This workflow looks for the biaxial strain in the (0001) plane that brings the volume per atom of In3AsP2 (P3m1) to 25.93 Å³, with a tolerance of 0.03 Å³. The calculations use PBEsol in VASP. Calculations are possible at -1.5, -1, -0.5 and 0 %. Settings in between these values are not covered.

Starting at 0 %, the calculation returns 26.31 Å³. So far the value is too high. It is known that stretching a crystal usually gives it more volume, and this points to -0.5 % as the next setting. The run there returns 26.13 Å³. From the last two runs, a linear estimate puts the target at about -1.06 %. The run is made at -1 %, the nearest available setting, and gives 25.94 Å³. The search is complete after three runs, because this value is within the tolerance.